I ask at which biaxial strain in the (0001) plane the mean nearest-neighbour distance of YAlO3 (R-3c) reaches 1.9922 Å, within 0.0010 Å, and answer it with SevenNet-0+D3(BJ) calculations in SevenNet 0.13.0. Only the settings 0, +0.75, +1.5 and +2.25 % are open to calculation.

The first run, at 0 %, gives 1.9656 Å. Because stretching a crystal usually moves its atoms apart, a value that is too low tells me which side to search. I choose +1.5 % and obtain 1.9834 Å.

A straight line through the last two runs reaches the target at about +2.24 %. The nearest setting available is +2.25 %, which gives 1.9926 Å. With this value inside the tolerance, the search is complete after three runs.